Crystals that contain arsenic: search for a set effective electron mass

This search looked for a crystal among 10 crystals that contain arsenic whose effective electron mass came to 0.33 mₑ within 0.01 mₑ, calculating each candidate in turn with r2SCAN in GPAW 26.7.0. The geometries used here came from an earlier relaxation with PBE.

Values of the band gap, taken from earlier calculations, were available for all candidates and are listed below.

| candidate | structure | band gap (eV) |
|---|---|---|
| Ga3In3As4P2 | C222 | 0.39 |
| LiScAs2O7 | C2 | 4.17 |
| Al2AsP | R3m | 1.75 |
| Al4AsP3 | P-43m | 1.64 |
| PbSbAsO6 | P312 | 2.42 |
| Al8Sb3As5 | Cm | 1.13 |
| AlGa5As6 | Cm | 0.84 |
| Al4Ga2SbAs4P | C222 | 1.43 |
| AlGaSbAs | P3m1 | 0.61 |
| Al3As2P | P3m1 | 1.76 |

In earlier results for crystals that contain arsenic, those with a larger band gap had mostly shown a larger effective electron mass. The candidates were selected on this basis.

1. The search started with Al8Sb3As5, for which the result was 0.13 mₑ.
2. A result that low called for a larger band gap. The next candidate, PbSbAsO6, with a band gap of 2.42 eV, gave 0.38 mₑ.
3. A linear estimate through the last two results suggested a band gap near 2.16 eV. The nearest remaining candidate, Al3As2P at 1.76 eV, yielded 0.33 mₑ.

This was the crystal that had been looked for, and the search ended.